The question is which pressure brings the change in volume per atom of MnNi2Ge (Heusler) to -1.38 %, within 0.20 %. It is answered with PBE in VASP. The data set covers 2.5, 5, 7.5 and 10 GPa and no other settings.

First run: at 10 GPa, -5.32 %. The first run used a setting at one end of the range. Its result was too low. Only settings on one side are left. The next run uses 5 GPa and gives -2.87 %. A linear estimate from the last two runs gives about 2.0 GPa. We run at the nearest setting, 2.5 GPa, and get -1.50 %. The result is within the tolerance, so no further run is needed.